We screen 8 crystals of space group P2/m for a band gap of 5.787 eV, with a tolerance of 0.090 eV. Each calculation uses PBE0@PBE in GPAW and treats a single candidate. The crystal structures were relaxed beforehand with r2SCAN.

The table below lists the known mean atomic mass of each candidate.

| candidate | mean atomic mass (u) |
|---|---|
| TaNbO5 | 51 |
| Si3SnO8 | 28 |
| HfSi3O8 | 33 |
| HfCd4SnO8 | 62 |
| SiSn3O8 | 43 |
| Zr3SiO8 | 36 |
| Y4AsClO4 | 53 |
| HfGe4SnO8 | 51 |

In earlier results for crystals of space group P2/m, a higher mean atomic mass usually accompanies a smaller band gap. Candidates are chosen with this in mind.

1. We compute HfSi3O8 first and obtain 4.458 eV.
2. The result undershoots. A lower mean atomic mass should help, so we take Si3SnO8 (28 u). It returns 5.834 eV.

This lies within the tolerance, so this crystal is the one looked for.